Search over share of Sb replaced by P for Al5In2Sb6As (Cm). Target lattice parameter b: 4.3774 Å ± 0.0200 Å. Method PET-MAD-S 1.6, program UPET 0.3.1. Runs are possible only at 0, 33.3, 50, 83.3 and 100 %.

Starting at 83.3 %: 4.0354 Å. Too low, and the direction is not yet known. Second run at 50 %: 4.1543 Å. Still short of the target. Further on, at 33.3 %: 4.2114 Å. The step went the right way but too little. At 0 % the result is 4.3825 Å. That meets the target of 4.3774 Å within tolerance. Search closed after four runs.